For OsSi (P2_13), I want to know at which biaxial strain in the (111) plane the in-plane stress equals 4.987 GPa to within 1.000 GPa. I run VASP 6.6.1 with PBEsol at a series of settings to find out. I have set up calculations at -2, -1, +1 and +2 % only. Settings between these values are not possible.

My first calculation was at +2 %. The result is 9.295 GPa. The value so far was too high. Since more stretching needs more tensile stress, I moved to -1 %, on the side this points to, and obtained -5.150 GPa. From a straight line through the two most recent points, the target should be near +1.1 %. Running at +1 %, the closest available setting, gives 4.816 GPa. That is close enough to the target of 4.987 GPa, and the search ends here.